The aim is to find the biaxial strain in the (100) plane at which MgTi2O5 (Cmcm) has a strain normal to the plane of -1.3 %, to within 0.2 %. The runs use PET-OMAD-S in UPET 0.3.1. The settings available for the runs are -2, -1, +1 and +2 %, and no others.

Run one is at +1 %. It gives -0.8 %. The current value is too high. From physics, a crystal that is stretched in a plane usually gets thinner across it. That points us to +2 %, and the run gives -1.7 %. We end the search without a match. The neighbouring settings +1 % and +2 % bracket the target of -1.3 %, yet both miss the tolerance. +2 % comes closest, giving -1.7 %, and a linear estimate puts the target at about +1.6 %.